The change in volume per atom of point defects in crystals that contain selenium and the search for a target value

Among 14 point defects in crystals that contain selenium, the aim was to find one with a change in volume per atom of -2.75 %, within 0.10 %. Each candidate was calculated separately with PBE+D3(BJ) in GPAW. Earlier calculations had given the distance to the site's neighbours for each candidate, as shown in the following table.

| candidate | crystal structure | defect | mean distance to neighbours (Å) |
|---|---|---|---|
| ZrSn3Se8 | P-3m1 | P-doped, cell of 36 atoms | 2.5957 |
| Hf4TeSe6S | Pm | Cl-doped, cell of 24 atoms | 2.6713 |
| MoSe2 | P6_3/mmc | Te-doped, cell of 24 atoms | 2.6909 |
| Hf5Se4S6 | P3m1 | Zr-doped, cell of 45 atoms | 2.5645 |
| SiSe2 | Ibam | 12.5% B | 2.0803 |
| MoSeS | P6_3mc | P-doped, +1.5% biaxial strain in the (0001) plane, cell of 24 atoms | 2.4130 |
| ZrTaSe4 | C2/c | 25% Al | 2.5570 |
| Ga4TeSe2S | P2/m | 25% Cl | 2.5827 |
| ZrHfTiSe6 | P3m1 | Lu-doped, cell of 36 atoms | 2.7253 |
| HfTiSe3S | P3m1 | Sb-doped, cell of 24 atoms | 2.8078 |
| ZrSe2 | CdI2 type | I-doped, cell of 27 atoms | 2.9653 |
| Se | P3_121 | S-doped, cell of 27 atoms | 2.2873 |
| Ga4TeSeS2 | P3m1 | Sn-doped, cell of 32 atoms | 2.5683 |
| HfTi4Se10 | P-3m1 | 10% Sb | 2.8901 |

Since earlier results for point defects in crystals that contain selenium mostly paired a larger distance to the site's neighbours with a larger change in volume per atom, this was used to decide which candidate to try. The first calculation was for I-doped ZrSe2, and the result was 1.60 %. Since the result was above the target, I moved to a smaller distance to the site's neighbours and took SiSe2 with 12.5% B (2.0803 Å). This gave -2.80 %. Since this was close enough to -2.75 %, this crystal was the one looked for and the search ended after two runs.